PbSe (rock salt): in-plane stress as a function of biaxial strain in the (001) plane

A search was made for the biaxial strain in the (001) plane that brought the in-plane stress of PbSe (rock salt) to -1.30 GPa, within 0.30 GPa, using calculations with PBE+rVV10L in VASP 6.6.1. Only the settings -2, -1, +1 and +2 % were accessible to the calculations.

A first calculation was carried out at +1 % and gave 1.27 GPa. The current value was too high, and because more stretching needs more tensile stress, the search turned to the side this implied. At -2 % the result was -3.13 GPa. A linear estimate put the target at approximately -0.8 %. The closest setting that could be used was -1 %, where the result was -1.46 GPa. This value satisfied the tolerance set for the target, and the search finished after three runs in total.